The search covered 14 crystals of space group Pmmm, and the aim was a shear modulus of 195.24 GPa, within 5.00 GPa. The shear modulus was obtained for each candidate in turn with MACE-MPA-0 in MACE 0.3.16.

The table below lists the volume per atom of the candidates, taken from earlier calculations.

```
candidate,volume per atom (Å³)
Fe3Ni5PdPt3,13.0
MnNiPdPt,14.0
HfSiGeSnO8,10.9
Ti4CN3,9.6
Co3Pd,12.2
MnFe3Ni5Pt3,12.8
HfSi2GeO8,9.6
TiCoPtRu,13.8
Si3SnO8,9.2
Fe2CoNi3Pt2,12.6
TiSnO4,11.6
Ta3NbRu4,16.2
Ni3Pd,12.1
ScVB4,8.8
```

Earlier results for crystals of space group Pmmm had shown that those with a larger volume per atom mostly had a lower shear modulus, and this guided the choice.

A first calculation, for Co3Pd, gave a shear modulus of 91.14 GPa. As the value was below the target, ScVB4 was calculated next, having a smaller volume per atom, 8.8 Å³. It gave 194.73 GPa. This result met the target of 195.24 GPa within the tolerance, so the crystal sought had been identified after two runs.